Here we search 12 crystals of three elements for one with an effective electron mass of 0.583 mₑ, with a tolerance of 0.030 mₑ. Each step is an LDA calculation in the unnamed code for a single candidate. Before we start, it helps to look at the band gap of each candidate, which is known from earlier calculations.

| candidate | structure | band gap (eV) |
|---|---|---|
| Si2GeN4 | P1 | 3.85 |
| NbInO4 | Cmmm | 2.09 |
| Si3Ge3N8 | Imm2 | 2.14 |
| ZrTiO4 | I-4m2 | 2.26 |
| Lu3GaO6 | R3 | 3.93 |
| Ti3SnC4 | P-43m | 1.22 |
| GaInN2 | P-3m1 | 0.61 |
| Sc2SeO2 | I-4m2 | 0.70 |
| SiCO4 | P-6m2 | 5.39 |
| ScAlO3 | R-3 | 4.50 |
| SnPbO3 | cubic perovskite | 1.67 |
| Al3AsP2 | P3m1 | 1.21 |

A useful pattern from earlier results: among crystals of three elements, a larger band gap mostly comes with a larger effective electron mass. We will use this as a guide.

First up is Ti3SnC4, for which we obtain 0.883 mₑ. We are above the target, so we go to GaInN2, whose band gap of 0.61 eV is smaller. This gives 0.102 mₑ. A linear estimate from the last two results suggests a band gap of about 0.99 eV. Among the crystals still left, Al3AsP2 is nearest, at 1.21 eV. Its result is 0.316 mₑ. The search is now finished, and it has not found the crystal we were after. From the rule behind the search and the values computed so far, the band gap should fall between 1.21 eV and 1.22 eV. Checking the remaining candidates shows that none of them is in this range. The nearest result came from Al3AsP2, at 0.316 mₑ.